### A target band gap among crystals that contain magnesium

Which of 12 crystals that contain magnesium has a band gap of 2.159 eV, within 0.100 eV? The band gap is calculated for one candidate at a time with PBE in ABINIT. All structures had first been relaxed with PBEsol. The properties were then calculated with another method. The mean atomic mass is known for all candidates and is given below.

| candidate | mean atomic mass (u) |
|---|---|
| Mg2Cd2TeSe3 (P3m1) | 79.74 |
| LiMgSn (half-Heusler) | 49.98 |
| LiMgAs (Pnma) | 35.39 |
| MgO (zinc blende) | 20.15 |
| Mg4TeSe3 (P-43m) | 57.72 |
| MgCd2 (C2/m) | 83.04 |
| MgGaInO4 (R3m) | 38.98 |
| MgNb3 (Pm-3n) | 75.76 |
| MgZrB2O6 (R-3) | 23.31 |
| MgZn2S3 (R3m) | 41.87 |
| MgSe (wurtzite) | 51.64 |
| Mg3Sb2P4 (P-43m) | 48.93 |

The choice is guided by earlier results for crystals that contain magnesium. In these, the crystals with a higher mean atomic mass mostly have a smaller band gap.

Candidate 1 is MgSe, with a calculated band gap of 2.671 eV. The value exceeds the target, so a crystal with a higher mean atomic mass comes next. For MgNb3, with 75.76 u, the result is 0.000 eV. Linear estimate from the last two results: mean atomic mass about 56.26 u. The nearest remaining candidate, Mg4TeSe3 at 57.72 u, gives 2.150 eV. The result lies within the tolerance around the target, which makes this crystal the answer to the search.